This study addressed the strain along [0001] under uniaxial stress required for a density of 4.521 g/cm³ in InP (wurtzite), within 0.007 g/cm³. The density was calculated with PET-OMat-S using UPET. Only the settings 0, +1.2, +2.4 and +3.6 % were available for the calculations.

The starting point was 0 %, with a result of 4.577 g/cm³. It is known that stretching a crystal usually lowers its density. As the current value was too high, +2.4 % was tried next and yielded 4.509 g/cm³. Since the target fell between the values obtained at 0 % and +2.4 %, an intermediate run at +1.2 % followed and yielded 4.543 g/cm³. Between +1.2 % and +2.4 %, two adjacent settings, the result crossed the target of 4.521 g/cm³ without either value falling within the tolerance. The nearest result, 4.509 g/cm³, was obtained with +2.4 %. By linear interpolation, the target corresponded to about +2.0 %.

All runs described above are listed below in the order in which they were carried out.

```
strain (%)  density (g/cm³)
0                     4.577
2.4                   4.509
1.2                   4.543
```